The aim is to find, among 14 crystals of space group P4/mmm, a crystal whose Debye temperature is 445 K to within 20 K. Candidates were calculated one after another using PET-OMat-S in UPET. The following table gives the previously known mean atomic mass for every candidate.

\begin{tabular}{lr}
\hline
candidate & mean atomic mass (u) \\
\hline
NiRuSi2 & 54.0 \\
MnFeNi6 & 57.9 \\
Co5NiRu2 & 69.4 \\
CdCuO2 & 52.0 \\
Ti2AlAg & 57.6 \\
MnInNiCu & 73.0 \\
Mn4FeCo3 & 56.5 \\
In2Rh & 110.8 \\
K2TiMoO6 & 31.8 \\
BaCaMn2O6 & 38.3 \\
ZrTaC2 & 74.0 \\
Sr2TaFeO6 & 50.8 \\
In2AgSn & 114.1 \\
CrCuTe2 & 92.7 \\
\hline
\end{tabular}

Earlier results for crystals of space group P4/mmm show that those with a higher mean atomic mass mostly have a lower Debye temperature. This tendency guides the choice of the next candidate.

1. A first calculation on In2Rh yields 242 K.
2. To raise the result, a candidate with a lower mean atomic mass is needed. MnInNiCu, at 73.0 u, gives 254 K.
3. The value lies below the target. Sr2TaFeO6, whose mean atomic mass is lower at 50.8 u, is therefore calculated next and gives 529 K.
4. Linear estimate from the last two results: a mean atomic mass of about 57.6 u. The closest remaining candidate is Ti2AlAg, at 57.6 u. It gives 383 K.
5. The last two results define a straight line. It reaches the target at a mean atomic mass of about 54.7 u. Among those left, NiRuSi2 is closest, at 54.0 u, and gives 435 K.

This crystal meets the target within the tolerance and is the one sought.